At which pressure does the mean nearest-neighbour distance of FeNi (P4/mmm) come to 2.4430 Å, within 0.0030 Å? Calculations with SevenNet-0, carried out in SevenNet 0.13.0, are used to answer this. A run may be performed at each of the settings 0, 2, 4 and 8 GPa, but at no other setting.

A first run is made at 0 GPa. It gives 2.5102 Å. The current value is too high. It is known that pressure usually brings the atoms closer together, so the search continues with 2 GPa, which yields 2.4964 Å. Taking the last two runs and assuming a straight line, the target is expected near 9.7 GPa. The nearest possible setting is 8 GPa, and it gives 2.4409 Å. This lies within the tolerance of the target value, and no further runs are needed.